### Controlling the elastic constant C12 of SiGeSn2 (P-4m2) with the biaxial strain in the (001) plane

Runs with PBEsol in Quantum ESPRESSO 7.5 were used to locate the biaxial strain in the (001) plane at which the elastic constant C12 of SiGeSn2 (P-4m2) equals 19.13 GPa to within 0.50 GPa. We can run the calculations at 0, +1.2, +2.4 and +3.6 % and at no other setting.

The first run, at 0 %, gives 25.00 GPa. The first result, taken at the outermost setting, exceeded the target. The search can only move one way from there, so +2.4 % followed, giving 16.59 GPa.

The straight line through the two most recent points crosses the target at about +1.7 %. Running at +1.2 %, the nearest option, gives 18.83 GPa. That result is within the tolerance of the target, which ends the search.